A target Fermi velocity among crystals of space group Pmm2 that contain carbon

Here the target is a Fermi velocity of 2.929 ×10⁵ m/s, within 0.050 ×10⁵ m/s. There are 9 crystals of space group Pmm2 that contain carbon to choose from. We work through them one at a time with WC in FLEUR MaX-R8.1. The structures were relaxed beforehand with r2SCAN.

The known values of mean atomic mass for the candidates are as follows.

| candidate | mean atomic mass (u) |
|---|---|
| WMoSiC | 80.0 |
| NbVCN | 42.5 |
| TaNbCN | 75.0 |
| TaWC2 | 97.2 |
| SnGeSiC | 57.9 |
| TaWSiC | 101.2 |
| TiNbCN | 41.7 |
| TiWC2 | 63.9 |
| NbWC2 | 75.2 |

We use a rule from earlier results for crystals of space group Pmm2 that contain carbon. A higher mean atomic mass usually comes with a higher Fermi velocity. This guides the choice.

First up is WMoSiC, with a result of 3.852 ×10⁵ m/s.

The result is above the target. We move to TiWC2, with a lower mean atomic mass of 63.9 u. Its result is 2.646 ×10⁵ m/s.

This is below the target. Next comes TaNbCN, whose mean atomic mass is higher: 75.0 u. It gives 3.642 ×10⁵ m/s.

Consider where the search has led. The rule we followed, together with the results, puts the mean atomic mass of the wanted crystal between 63.9 u and 75.0 u. We have no untried candidate in that range, so the search stops. Of all the results, that of TiWC2 came nearest, at 2.646 ×10⁵ m/s.